The question for ZrHfSnSe6 (single layer) is at which share of Se replaced by S its lattice parameter b reaches 19.996 Å, within 0.010 Å. We answer it with optB88-vdW calculations in CP2K 2026.2. It is worth keeping in mind that the runs are limited to a fixed set of settings, namely 0, 16.7, 66.7, 83.3 and 100 %.

A first calculation at 16.7 % yields 19.964 Å. Too low, then. To learn which way to go, a second run is made at 83.3 %, and it gives 19.346 Å. That step went in the wrong direction. A run on the other side, at 0 %, yields 19.992 Å. Since this lies within the tolerance, no further runs are needed. In total the search took three runs.